Calculations with r2SCAN in VASP 6.6.1 are used to determine the biaxial strain in the (0001) plane at which the strain normal to the plane of MgZn7Se2S6 (P3m1) equals 0.970 %, within 0.200 %. Runs can be performed at -3, -1.5, +1.5 and +3 %, and at no other setting.

At +1.5 %, the first run yields −0.931 %. It is known that a crystal that is stretched in a plane usually gets thinner across it. As the value was too low, the search moved to −1.5 %, and the result was 0.978 %. The result agrees with the target of 0.970 % within the tolerance, so no further runs were made.